Runs in the unnamed code with PBEsol are used to find the biaxial strain in the (0001) plane at which the c-axis product of resistivity and mean free path of Ti (hcp) comes to 9.727 ×10⁻¹⁶ Ω m², to within 0.050 ×10⁻¹⁶ Ω m². Calculations are limited to -1.6, -0.8, 0, +0.8 and +1.6 %.

The search begins at 0 %, which gives 9.825 ×10⁻¹⁶ Ω m². The value is above the target. With only one run the direction is unclear, so +1.6 % is tried next, giving 10.698 ×10⁻¹⁶ Ω m². That moved away from the target, so the search turns back to -0.8 %. It gives 9.565 ×10⁻¹⁶ Ω m². The search ends without a match. -0.8 % and 0 % are neighbours among the available settings, and their results bracket 9.727 ×10⁻¹⁶ Ω m², yet both fall outside the tolerance. The closer one is 0 %, with 9.825 ×10⁻¹⁶ Ω m². Linear interpolation puts the target at about -0.30 %.